This section looks for a crystal among 9 crystals of space group P4/mmm whose volume per atom is 11.2 Å³, give or take 0.1 Å³. Candidates are calculated one by one with HSE12 in the unnamed plane-wave code.

The mean atomic mass is already known for each candidate and is listed below.

```
candidate  mean atomic mass (u)
ZnCo2Si                    52.8
CoNiPt2                   126.9
GaNi5P                     56.3
FeSi2                      37.3
CdCo2Si                    64.6
TiAlAg2                    72.6
TiAlCo2                    48.2
TiAlCu2                    50.5
TiAlPt2                   116.3
```

Earlier work on crystals of space group P4/mmm suggests a helpful rule for them: where the mean atomic mass is higher, the volume per atom is mostly larger as well. This guides the choice.

The first candidate is ZnCo2Si, with a volume per atom of 10.7 Å³. Too low, so a higher mean atomic mass is called for. The next choice is CdCo2Si, at 64.6 u, and it yields 12.2 Å³. From a linear estimate based on the last two results, the target lies at a mean atomic mass of about 56.7 u. Among those left, GaNi5P is nearest (56.3 u) and gives 11.1 Å³. That settles it: this is the crystal the search set out to find.